### Searching crystals that contain silicon for a target mean nearest-neighbour distance

Goal: among 10 crystals that contain silicon, one with a mean nearest-neighbour distance of 2.4144 Å, within 0.0300 Å. The mean nearest-neighbour distance is calculated per candidate with PET-OMAD-S in UPET.

The following table gives the known mean atomic mass for each candidate.

```
candidate	mean atomic mass (u)
SiGeO4 (P2_1)	27.45
WSiO4 (I4_1md)	45.99
Si4GeSn3 (Cmm2)	67.64
TiWSiC (R3m)	67.95
SiSn2C5 (R3m)	40.70
MgSiSe3 (R3c)	57.86
TaPtSi2 (Pmn2_1)	108.05
SiSn2C (P3m1)	69.38
ScCu2Si2 (I4/mmm)	45.64
LaNiSi (I4_1md)	75.23
```

Among crystals that contain silicon, a higher mean atomic mass has mostly gone with a larger mean nearest-neighbour distance in earlier results. The search uses this to choose candidates.

We start with TaPtSi2 and obtain a mean nearest-neighbour distance of 2.5244 Å. The value is too high. LaNiSi, with a lower mean atomic mass of 75.23 u, comes next and gives 2.5943 Å. With LaNiSi the result got worse, contrary to the rule of thumb. This shows that the mean atomic mass is only a rough guide. We continue. Since the value is above the target, the next choice is Si4GeSn3, whose mean atomic mass is lower at 67.64 u. The result is 2.4785 Å. We need a lower value and therefore a lower mean atomic mass. The next candidate, MgSiSe3 (57.86 u), yields 2.4411 Å. This crystal meets the target of 2.4144 Å, and the search stops here.